Our question is which of 14 crystals of three elements has a Young's modulus equal to 224.24 GPa, within a tolerance of 9.00 GPa. We answer it by calculating one candidate at a time, with SevenNet-l3i5+D3(BJ) in SevenNet 0.13.0. Before we begin, it is helpful to see the mean nearest-neighbour distance of each candidate. The values in the table come from earlier calculations.

```
candidate	mean nearest-neighbour distance (Å)
ZnSiO3 (Imm2)	1.833
Y3SbO6 (R3)	2.232
GeSn3O8 (P2/m)	2.003
ZnSiN2 (R3m)	1.780
In4GeO8 (C2/m)	2.020
TaNbP2 (Imm2)	2.508
SrMg3O4 (Pm-3m)	2.283
LiGaSe2 (I-42d)	2.439
Hf2SnS6 (C2/m)	2.547
Si4SnC5 (R3m)	1.904
La5ScO9 (R3)	2.269
In5AsP4 (R3m)	2.558
Y3AlO6 (R3)	2.039
Li9Bi2Sb (Immm)	2.800
```

Within crystals of three elements, earlier results show that the Young's modulus is mostly lower when the mean nearest-neighbour distance is larger. This observation guides the choice that follows. A first calculation is made for SrMg3O4. The result is 202.87 GPa. We are below the target, so we look for a smaller mean nearest-neighbour distance. The choice falls on Y3SbO6, with 2.232 Å, which gives 106.10 GPa. Here the rule of thumb fails: the result for Y3SbO6 is further from the target. The mean nearest-neighbour distance is a useful guide, but not a complete one. Since the value is too low, the next candidate should have a smaller mean nearest-neighbour distance. We take ZnSiN2 (1.780 Å) and find 224.18 GPa. This is the crystal we were looking for, and the search ends here after three runs.